It was to be found at which share of As replaced by P the lattice parameter c of GaInAs2 (R3m) comes to 7.295 Å, within 0.010 Å. For this, calculations were run with MACE-MPA-0 in MACE 0.3.16. Only 0, 16.7, 66.7, 83.3 and 100 % are available as settings for these runs.

First, a run at 100 % was made, giving 7.072 Å.

Since the first run already used an extreme setting and its value came out too low, the search could only continue in one direction. The next run was made at 83.3 %, which gave 7.113 Å.

A straight line through the last two runs reaches the target at about 9 %. The nearest available setting, 16.7 %, was run next and gave 7.291 Å.

With this result the target of 7.295 Å is reached within the tolerance, and the search was ended after three runs.